## Screening of crystals that contain hafnium for a chosen maximum atomic spin moment

Goal: a maximum atomic spin moment of 1.45 μB (tolerance 0.05 μB) among 11 crystals that contain hafnium. Method: LAK in VASP 6.6.1, one candidate per run. The geometries come from a prior relaxation with PBEsol. I start from the density of states near the Fermi level of the candidates, which earlier calculations have already determined. The values are listed below.

```
candidate    structure  DOS within 0.2 eV of the Fermi level (states/eV per atom)
HfCrNO             R3m                                                       0.35
Sr2HfRuO6         I4/m                                                       0.28
Li2HfVO4        P4/mmm                                                       0.20
HfMoO4            Cmmm                                                       0.21
Hf3Co3SiGe2        P-6                                                       0.35
Hf2CoNi3Si4       C222                                                       0.39
Hf2CoPt3Si4       C222                                                       0.42
Na2HfVO4        P4/mmm                                                       0.22
HfVCu2O4        P4/mmm                                                       0.25
HfVSiC             R3m                                                       0.48
HfCrCN          P4/mmm                                                       0.21
```

Among crystals that contain hafnium, earlier results indicate that a higher density of states near the Fermi level usually comes with a smaller maximum atomic spin moment. This tells me which candidate to try.

My first calculation was for Na2HfVO4. It gave 2.26 μB.

To bring the value down, I picked Hf3Co3SiGe2, with a higher density of states near the Fermi level (0.35 states/eV per atom), and got 1.34 μB.

To bring the value up, I picked Sr2HfRuO6, with a lower density of states near the Fermi level (0.28 states/eV per atom), and got 1.43 μB.

This crystal is the one I was looking for.